Searching among crystals of space group C2/m for a given effective electron mass

Our goal is a crystal with an effective electron mass of 0.27 mₑ, within 0.04 mₑ, among 12 crystals of space group C2/m. With LDA in CP2K, we calculate one candidate at a time until we find one. For every candidate the minimum direct gap is known from earlier calculations, and the table below summarises these values.

```
candidate  minimum direct gap (eV)
GaIn2Se3                     1.014
GaAlN2                       2.254
V2Zn2O7                      2.030
MgP2O6                       5.302
YAlN2                        1.441
In4GeO8                      1.250
AlGaO3                       3.658
SnH4N2F2                     3.479
MgTiO3                       3.934
Ga4GeO8                      2.322
ZrGe3O8                      2.128
Y2ScInN4                     1.337
```

Earlier results for crystals of space group C2/m show that those with a larger minimum direct gap mostly have a larger effective electron mass, and we use this to guide the choice of candidates.

Our first choice is AlGaO3. Its effective electron mass is 0.32 mₑ. Since we are above the target, the next candidate should have a smaller minimum direct gap. We choose SnH4N2F2, whose minimum direct gap is 3.479 eV, and get 0.39 mₑ. The rule of thumb fails for SnH4N2F2, whose result lies further from the target than before. The minimum direct gap alone does not settle the matter, and we carry on. Since we are above the target, the next candidate should have a smaller minimum direct gap. We choose Ga4GeO8, whose minimum direct gap is 2.322 eV, and get 0.26 mₑ. With this result the search is over, because this crystal is the one being sought.